Calculations with PET-OMAD-S in UPET 0.3.1 are used to find a suitable share of Hg replaced by Cd for HgTe (zinc blende). The target is a volume per atom of 34.443 Å³. The tolerance is 0.020 Å³. Calculations are restricted to the settings 0, 25, 50, 75 and 100 %.

Run one uses 25 %. It yields 34.548 Å³. The target is lower than this result. A second point is needed to find the direction. At 75 %, the value is 34.352 Å³. The last two results define a straight line. This line meets the target at about 52 %. The next run uses the nearest setting, 50 %, and gives 34.445 Å³. The target of 34.443 Å³ is reached within the tolerance. The search stops after three runs.

The table below lists all runs described above, in the order in which they were made.

| share replaced (%) | volume per atom (Å³) |
|---|---|
| 25 | 34.548 |
| 75 | 34.352 |
| 50 | 34.445 |